The task here is to find, among 12 films with (11-20) faces, a crystal whose ionisation energy is 5.03 eV within 0.07 eV. Each candidate is calculated in turn with PBEsol in VASP.

The table below lists the band gap of each candidate, as known from earlier calculations.

```
candidate           crystal structure    film  band gap (eV)
ScInPN(11-20)                     R3m   3.8 Å           1.90
Cs2SnF6(11-20)                  P-3m1  12.6 Å           5.16
Al2SbAs(11-20)                   P3m1  10.4 Å           1.01
Zn2Cd2TeS3(11-20)                P3m1   8.1 Å           1.54
GaBN2(11-20)                     P3m1   8.6 Å           2.13
YCuSO(11-20)                      R3m   9.5 Å           1.62
TlBiTe2(11-20)                   R-3m   4.5 Å           0.95
Ga2In3As3P2(11-20)                R3m   4.1 Å           1.60
AlN(11-20)                   wurtzite   6.2 Å           2.81
Al2BiAs(11-20)                   P3m1   4.2 Å           1.54
CaLi4MgSi2(11-20)                 R3m   9.0 Å           0.19
ZnCd4Te5(11-20)                   R3m   9.1 Å           1.49
```

We know from earlier results that, within films with (11-20) faces, a larger band gap usually comes with a higher ionisation energy, and we let this guide the choice.

1. For Zn2Cd2TeS3(11-20), the first candidate, the calculation yields 5.43 eV.
2. The result lies above the target, and we therefore turn to a crystal with a smaller band gap: Al2SbAs(11-20), whose band gap is 1.01 eV. It gives 5.05 eV.

This crystal therefore meets the target of 5.03 eV within the tolerance, and the search ends after two runs.